The band gap of Hf3SnO8 (P-4m2) is to reach 2.72 eV within 0.01 eV. The pressure needed is found by calculations with PBEsol in VASP. Calculations can be run at 0, 2, 4 and 6 GPa and at no other settings.

Run 1 at 0 GPa: 2.61 eV.

The first run used the extreme setting, and its value was too low, so only settings on one side remain. Next is 2 GPa, giving 2.65 eV.

A straight line through the last two results points to about 5.5 GPa. The nearest setting, 6 GPa, gives 2.72 eV.

That matches 2.72 eV within tolerance, and the search stops here, after three runs.